The question is which of 15 crystals of space group P3m1 reaches a Fermi velocity of 4.8 ×10⁵ m/s, to within 0.2 ×10⁵ m/s. Each candidate is calculated in turn using PBEsol in GPAW.

Earlier calculations provide the mean nearest-neighbour distance of each candidate, as listed below.

```
candidate,mean nearest-neighbour distance (Å)
AlCoAg2,2.5705
AlCuRh,2.5304
InNiAuSn,2.6143
InCu,2.5913
CoIr,2.5025
CoNiCuIr,2.4777
CrCdTeS,2.6312
AlRh,2.4918
Ta2CN,2.0297
NbCrN2,1.9067
TaVN2,1.8973
ZnSiSb2,2.5748
SiPbSb2,2.7689
Ni2NCl,1.9075
ZrWN,2.1522
```

The next candidate was chosen using a trend from earlier results for crystals of space group P3m1: a larger mean nearest-neighbour distance mostly goes with a higher Fermi velocity.

For the first candidate, Ni2NCl, the result is 2.5 ×10⁵ m/s. The result is below the target, so we choose a crystal with a larger mean nearest-neighbour distance, namely ZrWN (2.1522 Å). It gives 6.3 ×10⁵ m/s. A straight line through the last two results suggests a mean nearest-neighbour distance near 2.0556 Å. Of those remaining, Ta2CN (2.0297 Å) is closest, and it gives 3.6 ×10⁵ m/s. From the results so far and the rule that guided the search, the wanted crystal should have a mean nearest-neighbour distance between 2.0297 Å and 2.1522 Å. None of the untried candidates lies in this range. The closest result was that of Ta2CN, with 3.6 ×10⁵ m/s.